At which shear strain between [110] and [001] does the mean nearest-neighbour distance of CsRbPb2Br6 (P4/mmm) reach 3.1939 Å, within 0.0007 Å? We answer this with r2SCAN calculations in VASP. Runs are only possible at the settings 0, +1.2, +2.4 and +3.6 %.

The search begins at 0 %, with a result of 3.2071 Å. +1.2 % is tried next and gives 3.2032 Å. It was the only direction left, because the first run used an extreme setting and its value was too high.

From a linear estimate the target lies at about +4.1 %. Running at the nearest setting, +3.6 %, yields 3.1934 Å. This is within the tolerance, so the search ends.